Our question is simple to state: what biaxial strain in the (0001) plane brings the mean nearest-neighbour distance of Ti4AlN3 (P6_3/mmc) to 2.183 Å, to within 0.001 Å? Calculations with CHGNet 0.3.0 in the chgnet package will tell us. Runs are available at -1.6, -0.8, 0, +0.8 and +1.6 % and at no other settings.

A first calculation at 0 % yields 2.181 Å. The value so far is too low. We know that stretching a crystal usually moves its atoms apart, so the next setting to try is +0.8 %. It gives 2.184 Å. This result is close enough to the target, so the search stops after two runs.